This search looks for the pressure at which the band gap of NaN3 (R-3m) equals 3.50 eV within 0.02 eV. Each run is a PBEsol calculation in VASP. Only the following settings can be used for a run: 0, 3, 6 and 9 GPa.

I start at 0 GPa, which gives 4.00 eV. Because the first run, at the end of the range, gave a value that was too high, I could only move in one direction. I chose 6 GPa and obtained 3.66 eV. Drawing a straight line through the last two points, I expect the target at about 8.8 GPa. The run at 9 GPa, the nearest setting, gives 3.51 eV. The search is complete after three runs, as the result falls within the tolerance.